Here the biaxial strain in the (0001) plane is varied until the calculated minimum direct gap of Si3N4 (P31c) lies within 0.02 eV of 6.46 eV. All runs use HSE06 in VASP. These calculations start from structures relaxed in a preceding step with PBE. Calculations are limited to a fixed set of settings, namely -2.25, -1.5, -0.75 and 0 %.

Starting at 0 %, the workflow obtains 6.16 eV. With the starting setting at the edge of what is available and its result below the target, the search can only proceed in one direction. It moves to -0.75 %, where the calculation returns 6.31 eV. A straight line through the last two runs reaches the target at about -1.50 %. The nearest available setting is -1.5 %, which gives 6.45 eV. With this, the target of 6.46 eV is met within the tolerance, and no further runs are needed.